Search for the biaxial strain in the (0001) plane that yields a target density in CdS (P3m1)

A target density of 4.875 g/cm³ for CdS (P3m1), within 0.020 g/cm³, is approached by varying the biaxial strain in the (0001) plane, with each run computed using r2SCAN in VASP. The search was confined to the discrete settings -3, -1.5, 0, +1.5 and +3 %.

At +1.5 %, a value of 4.638 g/cm³ is obtained. The current value was too low. Given that stretching a crystal usually lowers its density, a run at 0 % was carried out, and 4.712 g/cm³ was found. The target is estimated at roughly -3.3 % by a straight line through the last two points. The calculation is performed at the nearest available setting, -3 %, giving 4.871 g/cm³. The target of 4.875 g/cm³ is thus met within the tolerance, and no further runs were required.